Finding the biaxial strain in the (110) plane at which SrZrPt4 (F-43m) reaches a set volume per atom

Target for SrZrPt4 (F-43m): a volume per atom of 18.06 Å³, within 0.02 Å³. I vary the biaxial strain in the (110) plane and calculate each setting with PBEsol in VASP. Runs are possible at -0.75, 0, +0.75 and +1.5 % only, so I have to work with those points.

At +0.75 % the first run gives 18.30 Å³. The last result is too high, and stretching a crystal usually gives it more volume. I therefore chose 0 % as the next setting. Result: 18.17 Å³. Drawing a straight line through the last two results, I expect the target near -0.63 %. I run the closest setting, -0.75 %, and get 18.05 Å³. That is within the tolerance, so I stop here after three runs.